### Selecting from crystals that contain gallium by their band gaps

The search concerns 8 crystals that contain gallium, and the goal is a band gap of 8.489 eV, within 0.200 eV. With QSGW in VASP, the candidates are calculated one at a time. Before these calculations, all structures were relaxed with r2SCAN.

For every candidate the mean atomic mass is known in advance. The values are given below.

<table>
<tr><th>candidate</th><th>mean atomic mass (u)</th></tr>
<tr><td>AlGa2Ag3O6 (C2/m)</td><td>48.84</td></tr>
<tr><td>NbGaPt (half-Heusler)</td><td>119.24</td></tr>
<tr><td>LiGaS2 (I-42d)</td><td>35.20</td></tr>
<tr><td>GaAlAs2 (P3m1)</td><td>61.64</td></tr>
<tr><td>La2AlGaO6 (R-3)</td><td>47.05</td></tr>
<tr><td>Mg2AlGa3O8 (R-3m)</td><td>29.48</td></tr>
<tr><td>LiGaSeS (I2_12_12_1)</td><td>46.92</td></tr>
<tr><td>Mg2Al3GaO8 (R-3m)</td><td>23.38</td></tr>
</table>

Previous results for crystals that contain gallium indicate that a higher mean atomic mass mostly comes with a smaller band gap. Candidates are chosen with this in mind.

Calculated first, La2AlGaO6 has a band gap of 6.895 eV. With the last value too low, Mg2AlGa3O8 is taken next, as its mean atomic mass (29.48 u) is lower. The calculation yields 7.212 eV. Being too low, the value points to a lower mean atomic mass. Accordingly, Mg2Al3GaO8 (23.38 u) is calculated next, giving 8.500 eV. This crystal is the one sought, and the search ends after three runs.